The aim is to find the biaxial strain in the (0001) plane at which the density of In2BiSb (R3m) reaches 6.344 g/cm³, within 0.010 g/cm³. This is determined by calculations with PBEsol in VASP. The set of admissible settings is restricted to -1.6, -0.8, 0, +0.8 and +1.6 %.

Starting at 0 %, the value obtained is 6.414 g/cm³. The present value is too high. As stretching a crystal usually lowers its density, the appropriate next setting is +1.6 %. The calculation at this setting gives 6.284 g/cm³.

A straight line through the last two runs reaches the target at about +0.86 %. The nearest available setting is +0.8 %, which gives 6.349 g/cm³. The result matches the target within the tolerance, and the workflow stops after three runs.